For Fe2NiRu (P4/mmm), the pressure was sought at which the net spin moment per atom equals 1.360 μB to within 0.020 μB, using the unnamed plane-wave code with PBE. Runs can be carried out at 0, 5, 10, 15 and 20 GPa and at no other settings.

At 0 GPa, the first calculation yielded 1.700 μB. A value that was too high was obtained with the first run, which used an extreme setting. Settings on one side only are left to be tried. 10 GPa was run next and yielded 1.301 μB. Since the target is bracketed by the runs at 0 GPa and 10 GPa, the next run was placed at 5 GPa, giving 1.358 μB. With this result inside the tolerance, the search was concluded after three runs. Interpolation between the runs indicates that exactly 1.360 μB would be reached at about 4.97 GPa.